Step by step: reaching a chosen strain normal to the plane in Cd2SeS (I2_12_12_1) by changing the biaxial strain in the (001) plane

At which biaxial strain in the (001) plane does the strain normal to the plane of Cd2SeS (I2_12_12_1) reach -1.5 %, within 0.3 %? We answer this with calculations using PBEsol in VASP 6.6.1. Runs are available at -2, -1, +1 and +2 % and at no other settings.

To begin, we try -2 %. The result is 2.9 %.

Our current value is too high. Because a crystal that is stretched in a plane usually gets thinner across it, the next run uses +1 %, and the result is -1.5 %. This lies within the tolerance, so we are done.